### Selecting from films that contain arsenic by ionisation energy

Among 14 films that contain arsenic, which reaches an ionisation energy of 4.892 eV to within 0.050 eV? Calculations with the unnamed code at the PBEsol level, one crystal at a time, decide it.

Below are the mean nearest-neighbour distances of the candidates, as found in earlier calculations.

```
candidate           crystal structure    film  mean nearest-neighbour distance (Å)
In2BAs3(100)                     Imm2   9.8 Å                               2.2516
Al2InAs2P(100)                  I-4m2   4.1 Å                               2.3934
ZnSnAsP(010)                       Cc   8.1 Å                               2.4055
AlGa2BAs4(11-20)                 P3m1   5.8 Å                               2.2872
Al4SbAsP2(11-20)                  R3m  10.0 Å                               2.3969
Al2GaAs3(11-20)                  P3m1   8.0 Å                               2.4343
AlAsN2O(010)                       Cc  11.6 Å                               1.7310
Ga3AlAs4(11-20)                   R3m  10.0 Å                               2.4362
Ga2In3As2P3(11-20)                R3m   8.2 Å                               2.4628
KHgAs(11-20)                 P6_3/mmc   6.8 Å                               2.7939
SrZnCdAs2(11-20)                 P3m1   6.5 Å                               2.6265
AlGaAsN(11-20)                   P3m1   8.8 Å                               2.0283
Ga3In2As5(100)                  I-4m2   8.2 Å                               2.4816
Cs4CdAsP(11-20)                   R3m  12.4 Å                               3.0242
```

Following earlier results for films that contain arsenic, in which a larger mean nearest-neighbour distance mostly came with a lower ionisation energy, the choice is made accordingly.

First up is ZnSnAsP(010): 5.021 eV.

Too high. Next is Ga2In3As2P3(11-20), with the larger mean nearest-neighbour distance of 2.4628 Å, giving 5.127 eV.

With Ga2In3As2P3(11-20), the value went the wrong way, which shows that the mean nearest-neighbour distance is not the only factor. We go on. Since the value is too high, we pick Ga3In2As5(100) with its larger mean nearest-neighbour distance (2.4816 Å) and obtain 4.863 eV.

This lies close enough to the target of 4.892 eV, which makes this crystal the answer.